Which biaxial strain in the (0001) plane gives GeBi2Sb2Te7 (P-3m1) a volume per atom of 31.383 Å³, to within 0.040 Å³? LDA runs in SIESTA 5.4.2 settle this. Runs are possible only at the following settings: 0, +1, +2 and +3 %.

The first run, at +2 %, gives 31.689 Å³. The result so far is too high. As stretching a crystal usually gives it more volume, the search moves to +1 %, which yields 31.407 Å³. This matches the target of 31.383 Å³ within the tolerance, so the search ends after two runs.